Using PBEsol in VASP, we calculate the substitution energy of 16 nickel-doped crystals one at a time until one reaches 3.178 eV, within 0.300 eV.

From earlier calculations, the distance to the site's neighbours of each candidate is already known, and the values are listed below.

| candidate | crystal structure | defect | mean distance to neighbours (Å) |
|---|---|---|---|
| Li4RhH4 | I4/m | Ni-doped, cell of 36 atoms | 1.64 |
| LiBiCl6 | R-3 | Ni-doped, cell of 32 atoms | 2.30 |
| Ba2HfTiO6 | Amm2 | Ni-doped, cell of 40 atoms | 1.87 |
| Ga5InN6 | R3 | Ni-doped, cell of 24 atoms | 1.93 |
| Co4Si3Ge | R3 | Ni-doped, cell of 32 atoms | 2.55 |
| Rh | fcc | Ni-doped, cell of 27 atoms | 2.66 |
| LiAl2AgPd4 | R-3m | Ni-doped, cell of 32 atoms | 2.77 |
| Al4RhRu3 | Im-3m | Ni-doped, cell of 32 atoms | 2.56 |
| BaCu2As2 | I4/mmm | Ni-doped, cell of 25 atoms | 2.35 |
| BaSrTi2O6 | P4mm | Ni-doped, cell of 40 atoms | 1.92 |
| AlPt3 | P4/mbm | Ni-doped, cell of 32 atoms | 2.67 |
| CoP | Pnma | Ni-doped, cell of 32 atoms | 2.43 |
| CrCuS2 | R3m | Ni-doped, cell of 28 atoms | 2.22 |
| CoWSi4 | P4/mmm | Ni-doped, cell of 24 atoms | 2.31 |
| AlCuIr | Pmmm | Ni-doped, cell of 24 atoms | 2.69 |
| Sr2HfTiO6 | I4/m | Ni-doped, cell of 40 atoms | 1.90 |

Among nickel-doped crystals, a larger distance to the site's neighbours has mostly gone together with a lower substitution energy in earlier results. This trend, which we apply only within nickel-doped crystals, guides our choice.

1. Ni-doped Sr2HfTiO6 is calculated first, and its substitution energy is 8.063 eV.
2. The result is too high, so we pick Ni-doped CoP, which has a larger distance to the site's neighbours of 2.43 Å. Its calculation gives 0.595 eV.
3. Drawing a straight line through the last two results, we expect the target near a distance to the site's neighbours of 2.25 Å. The closest remaining candidate is Ni-doped CrCuS2 (2.22 Å), which yields 0.036 eV.
4. With Ni-doped CrCuS2, the value moved away from the target instead of towards it, which shows that the distance to the site's neighbours is not the only factor. We continue the search. Since the result is below the target, we turn to a crystal with a smaller distance to the site's neighbours, namely Ni-doped BaSrTi2O6 (1.92 Å). It gives 8.337 eV.
5. That is too high, so the next candidate should have a larger distance to the site's neighbours: Ni-doped Ga5InN6, with 1.93 Å, which gives 3.369 eV.

This crystal satisfies the target of 3.178 eV, which ends the search.